Here we look for a crystal with a mean nearest-neighbour distance of 2.62 Å, within 0.02 Å, among 10 crystals of space group Pmm2. One candidate at a time is calculated with PBE using CP2K. The mean atomic mass of each candidate is already known, as listed in the table below.

| candidate | mean atomic mass (u) |
|---|---|
| ZrTa3Nb2Sn2 | 132.16 |
| Si5Ge2Pb5 | 110.14 |
| NbMoCN | 53.72 |
| Ba2ZnGeO5 | 54.74 |
| YHf2Nb | 134.70 |
| ZrW3Si4 | 94.39 |
| Ti4SiGe3 | 54.68 |
| Zr2WMoSi4Ge4 | 72.09 |
| CoNiSiGe | 54.59 |
| YScGaInN4 | 46.80 |

Earlier results for crystals of space group Pmm2 show that those with a higher mean atomic mass mostly have a larger mean nearest-neighbour distance. We can use this to guide the choice.

Starting with ZrTa3Nb2Sn2, the calculation yields 2.72 Å. That is too high, so next is a crystal with a lower mean atomic mass: Si5Ge2Pb5, at 110.14 u. It gives 2.61 Å. This crystal matches the target, which ends the search after two runs.